**Which of the crystals of space group Cm that contain nitrogen has the wanted formation energy**

So here's the problem: of 11 crystals of space group Cm that contain nitrogen, which one has a formation energy of −0.8199 eV/atom, to within 0.0600 eV/atom? We'll compute the formation energy one candidate at a time, with SevenNet-0 in SevenNet. Earlier calculations give us the volume per atom for each candidate. They are collected here:

```
candidate    volume per atom (Å³)
Hf2Ti3TaN6                  10.57
YScIn2N4                    13.13
Al3GaIn2N6                  12.46
Hf2Ti3VN6                   10.28
Al2Ga9InN12                 11.84
Hf2Ti3NbN6                  10.62
YScAl2N4                    11.17
CuAg2C3S3N3                 21.33
AlIn5As3N3                  20.75
YScB2N4                     12.29
Al2B3P2N3                    9.87
```

We can lean on what is known for crystals of space group Cm that contain nitrogen. There, those with a larger volume per atom have mostly shown a higher formation energy, and this guides the choice. First we calculate Hf2Ti3TaN6. The result is −1.6809 eV/atom. Too low. We go to a larger volume per atom and take YScIn2N4, whose volume per atom is 13.13 Å³. That gives −0.8008 eV/atom. This result falls within the tolerance, which makes this crystal the one being looked for.